### A screen of crystals of space group I4/mmm that contain nickel by phonon-limited resistivity at 300 K

Which of 8 crystals of space group I4/mmm that contain nickel has a phonon-limited resistivity at 300 K of 13.41 μΩ cm, within 0.30 μΩ cm? The phonon-limited resistivity at 300 K is calculated for one candidate at a time. The calculations use r2SCAN in the unnamed code. Each candidate's Fermi velocity comes from an earlier calculation. The table gathers these values.

```
candidate  mean Fermi velocity (×10⁵ m/s)
TaNi3                               4.502
InNi2Cu                             6.828
Ni2Si                               6.066
InNi3                               1.859
NbNi3                               4.213
Ni3Sn                               4.133
VNi3                                2.914
NiCu3                               5.734
```

Earlier results for crystals of space group I4/mmm that contain nickel show a trend. Those with a higher Fermi velocity mostly have a lower phonon-limited resistivity at 300 K. This guides the choice.

Start with NbNi3. The calculation gives 11.03 μΩ cm. That is too low. So the next crystal should have a lower Fermi velocity. The choice is VNi3, with a Fermi velocity of 2.914 ×10⁵ m/s. It gives 13.57 μΩ cm. That is close enough to 13.41 μΩ cm. So this crystal is the answer. It took two runs.